Which strain along [0001] under uniaxial stress gives Zr4HfC2N3 (R-3m) a mean nearest-neighbour distance of 2.298 Å, within 0.001 Å? To find out, we ran PET-OMat-S calculations in UPET at several settings. The calculations are restricted to the following settings: 0, +1.2, +2.4 and +3.6 %.

A first calculation at 0 % gives a value of 2.295 Å. Because stretching a crystal usually moves its atoms apart, a result that is too low tells us which side of the range to try next. We therefore choose +2.4 % and obtain 2.302 Å.

From a straight line through the latest two values, the target falls at roughly +1.0 %. Running the nearest setting, +1.2 %, gives 2.298 Å. The search is therefore complete after three runs.